**Matching a required minimum direct gap within a set of crystals of space group P2_1**

Which of 9 crystals of space group P2_1 has a minimum direct gap of 0.96 eV, within 0.10 eV? Candidates were calculated one at a time using PBEsol in VASP. The mean atomic mass was known for each candidate in advance:

| candidate | mean atomic mass (u) |
|---|---|
| Cs2HgBr4 | 112.29 |
| SiGeAs2O | 53.31 |
| YNbO4 | 40.97 |
| WTeO6 | 50.93 |
| Cd3S3O10 | 37.09 |
| CaLiSnHO4 | 28.84 |
| SiCO4 | 17.35 |
| GeCN2O | 25.73 |
| ZnCd3Se4 | 89.81 |

Among crystals of space group P2_1, earlier data showed mean atomic mass and minimum direct gap mostly moving in opposite directions: a higher mean atomic mass usually meant a smaller minimum direct gap. Candidates were picked accordingly.

Cd3S3O10 was calculated first. Its minimum direct gap came out at 3.50 eV. Too high. The next candidate, ZnCd3Se4, had a higher mean atomic mass (89.81 u) and gave 0.65 eV. To bring the value up, a lower mean atomic mass was needed. SiGeAs2O, at 53.31 u, was calculated and returned 0.92 eV. The requirement was met, and no further crystals were examined.